At which thickness of a film with (311) faces does the density of states near the Fermi level of Rh (fcc) come to 1.50 states/eV per atom, within 0.02 states/eV per atom? We answer this with calculations using PBEsol in GPAW 26.7.0. The settings available for the runs were 3.4, 8, 12.5 and 17.1 Å, and no others.

The first run, at 3.4 Å, gives 1.97 states/eV per atom. Our first run used the outermost setting there is, and the value it gave is too high. That leaves just one side to explore, so we move on to 8 Å, which yields 1.72 states/eV per atom. The direction was right, the step too small. At 12.5 Å, further on, the result is 1.50 states/eV per atom. That is close enough to the target of 1.50 states/eV per atom, and the search stops after three runs.